The task is to find, among 15 crystals that contain cobalt, one with a band gap on the k-point mesh of 1.65 eV ± 0.10 eV. Candidates are calculated one after another with PBE+U in VASP. A gap below 0.1 eV counts as zero.

Known values of the mean atomic mass for the candidates are as follows.

| candidate | structure | mean atomic mass (u) |
|---|---|---|
| MgCoBO4 | Ccc2 | 22.6 |
| LaCoF6 | P4_2/mcm | 39.0 |
| VCo2MoO8 | C2/m | 32.7 |
| NbCoCuO4 | P4_122 | 39.9 |
| FeCo2F9 | P1 | 28.7 |
| MgCoMo2O8 | C2/m | 33.6 |
| CaNdCoO4 | Cmcm | 43.9 |
| SrCo2F8 | I4/mmm | 32.5 |
| NaCo4BiO7 | Cmc2_1 | 44.6 |
| GdCo3Ge2 | P-62m | 79.9 |
| Ba2InCoO5 | Imma | 58.7 |
| CaCo3O4 | P4_2mc | 35.1 |
| Li14MnCoO9 | P3 | 14.2 |
| Na2Nb4Co2O13 | C2/m | 35.4 |
| Na3MnCo3O8 | R-3m | 28.6 |

Earlier results for crystals that contain cobalt show that those with a higher mean atomic mass mostly have a smaller band gap on the k-point mesh. This guides the choice of the next candidate. The first candidate is FeCo2F9, with a band gap on the k-point mesh of 2.17 eV. The value is too high. We move to a higher mean atomic mass and take LaCoF6 (39.0 u), which gives 2.00 eV. A linear estimate from the last two results places the target near a mean atomic mass of 60.2 u. The closest remaining candidate is Ba2InCoO5, with 58.7 u, which yields 1.63 eV. This crystal is the one that was looked for, so the search ends here.